**Selecting from crystals that contain zirconium by minimum direct gap**

Goal: a minimum direct gap of 2.552 eV (tolerance 0.200 eV) among 12 crystals that contain zirconium. Method: PBE in CP2K, one candidate per run.

I start from the volume per atom of the candidates, which earlier calculations have already determined. The values are listed below.

| candidate | structure | volume per atom (Å³) |
|---|---|---|
| ZrHfGe2O8 | I-4m2 | 12.00 |
| Zr2SiGeO8 | I-4 | 10.50 |
| PbZrO3 | I4/m | 17.91 |
| BaZr3Pb2O9 | Amm2 | 15.16 |
| ZrHf2TiSe8 | I-42m | 23.94 |
| ZrSnPb2O6 | P4mm | 14.85 |
| Zr3HfO8 | P2 | 12.61 |
| ZrHfSi2O8 | I-4 | 9.94 |
| ZrSi5Ge6 | C2 | 23.47 |
| Mg4ZrTiO8 | C2/m | 11.73 |
| ZrS2 | P4_2/nmc | 20.91 |
| ZrTiGe2O8 | I-4m2 | 11.54 |

I guide the choice by a trend seen in earlier results for crystals that contain zirconium: those with a larger volume per atom mostly have a smaller minimum direct gap.

I started with ZrHfGe2O8 and obtained 3.957 eV. The result is above the target. Next came PbZrO3, with a larger volume per atom of 17.91 Å³, which gave 2.418 eV. That matches the target of 2.552 eV within the tolerance, so this is the crystal I was after.